This search covers 13 crystals of space group P3m1. The goal is a Fermi velocity of 3.6 ×10⁵ m/s, within 0.1 ×10⁵ m/s. Each candidate is calculated in turn with LDA in VASP.

The table below lists the volume per atom of each candidate. These values come from earlier calculations.

| candidate | volume per atom (Å³) |
|---|---|
| In2AsN | 20.69 |
| CuSbTe2 | 29.73 |
| VSnPbC | 19.77 |
| GaInSbP | 26.22 |
| ZrVSnC | 18.42 |
| CuSbS2 | 20.77 |
| HfWCN | 10.82 |
| AlCoCuIr | 12.24 |
| TaVC | 11.98 |
| TaNbP2 | 18.47 |
| CuSbSe2 | 24.28 |
| SrSiCO | 16.56 |
| EuSiCO | 15.35 |

Candidates are chosen with one trend in mind. In earlier results for crystals of space group P3m1, those with a larger volume per atom mostly show a higher Fermi velocity.

The first crystal tried is AlCoCuIr, with a Fermi velocity of 2.2 ×10⁵ m/s. The result is below the target. The next candidate should have a larger volume per atom. That is VSnPbC, at 19.77 Å³, which gives 2.3 ×10⁵ m/s. The value falls short of the target. The search moves to a larger volume per atom. GaInSbP has 26.22 Å³ and gives 3.7 ×10⁵ m/s. GaInSbP gives 3.7 ×10⁵ m/s, which meets the target.